The task is to find, among 11 crystals of space group P-3m1, one with a Young's modulus of 101.86 GPa, within 9.00 GPa. Candidates are calculated one by one with MACE-MPA-0 in MACE. Below are the candidates with their volume per atom, taken from earlier calculations.

| candidate | volume per atom (Å³) |
|---|---|
| Cu3AuSn4 | 20.5 |
| Al3Co2Ir | 12.4 |
| Y2PTe2O | 21.7 |
| MnFe2Ni9 | 11.2 |
| VMoSe2 | 16.4 |
| TiTaC | 13.4 |
| GaIn3Cu4O8 | 13.6 |
| Hf2VN3 | 10.7 |
| TiAl3Ir2 | 15.0 |
| NbV2O6 | 10.0 |
| Ga4In2Au3 | 21.6 |

Among crystals of space group P-3m1, those with a larger volume per atom mostly have a lower Young's modulus. We use this trend to choose the next candidate.

We start with Ga4In2Au3, which gives 37.41 GPa.

This is too low. The next candidate should have a smaller volume per atom. Cu3AuSn4, at 20.5 Å³, gives 59.81 GPa.

Too low. Next comes VMoSe2, whose volume per atom is smaller at 16.4 Å³. Its result is 109.71 GPa.

Its result lies within the tolerance of the target value, 101.86 GPa. This crystal is the one sought.